### A search of crystals of space group Pm-3m for a chosen shear modulus

The question is which of 14 crystals of space group Pm-3m has a shear modulus of 57.96 GPa, within 2.00 GPa. The shear modulus is calculated with PBEsol in VASP, one candidate at a time.

The following table gives, for each candidate, the volume per atom obtained in earlier calculations.

```
candidate  volume per atom (Å³)
Sn3PbSe4                  26.79
Y3AlP4                    21.02
La3GaN4                   16.65
La4SbAs3                  29.82
K4I3Cl                    40.58
Sc3InO                    17.00
Yb3SnO                    20.22
Lu3PbC                    21.01
MgPb3Se4                  26.83
MgCd3O4                   12.38
KLi3Br4                   25.02
Cu3AgBr4                  19.61
Pb4TeSe3                  29.78
Zn3SnTe4                  24.81
```

Within crystals of space group Pm-3m, previous results suggest that a larger volume per atom usually comes with a lower shear modulus, so the volume per atom serves as a guide.

The calculation for KLi3Br4, the first candidate, yields a shear modulus of 12.97 GPa. As the result is too low, the search moves to a smaller volume per atom and takes MgCd3O4 (12.38 Å³), which comes out at 58.22 GPa. This result lies within the tolerance, and the crystal is the one sought.